Which of 13 crystals of three elements has a density of 5.4 g/cm³, within 0.4 g/cm³? We calculate the density for one candidate at a time, with PET-OMAD-S in UPET.

For each candidate we already know the mean atomic mass:

\begin{tabular}{lrr}
\hline
candidate & structure & mean atomic mass (u) \\
\hline
TaVN2 & P-6m2 & 65.0 \\
Ta3Pt5W2 & P4/mmm & 188.6 \\
PdTeSe & P3m1 & 104.3 \\
MgZnTe2 & R3m & 86.2 \\
NiPtRu2 & P2/m & 114.0 \\
TlPbBr3 & I4/mcm & 130.3 \\
HfMoC & P3m1 & 95.5 \\
MgZnO2 & R3m & 30.4 \\
Ti2IN & P-6m2 & 59.2 \\
LiGaS2 & P-3m1 & 35.2 \\
HfTiSi2 & Cmmm & 70.6 \\
Lu2H2C & I-4m2 & 72.8 \\
Ti4Si7Ge & C2 & 38.4 \\
\hline
\end{tabular}

Among crystals of three elements, a higher mean atomic mass mostly goes with a higher density. Earlier results show this. It guides our choice. We begin with HfMoC and obtain 11.5 g/cm³. This lies above the target. So we move to a lower mean atomic mass. LiGaS2 has 35.2 u and gives 3.6 g/cm³. A linear estimate through the two most recent results gives a mean atomic mass of about 48.9 u. Of the candidates still available, Ti2IN lies nearest at 59.2 u, and its result is 6.6 g/cm³. The straight line through the last two results reaches the target at a mean atomic mass of about 49.6 u, and Ti4Si7Ge (38.4 u) is closest among those left. It gives 4.6 g/cm³. This search finds no crystal. The results so far suggest a mean atomic mass between 38.4 u and 59.2 u. The rule of the search suggests the same. But no candidate left to try lies in that range. Of all results, Ti4Si7Ge came closest, at 4.6 g/cm³.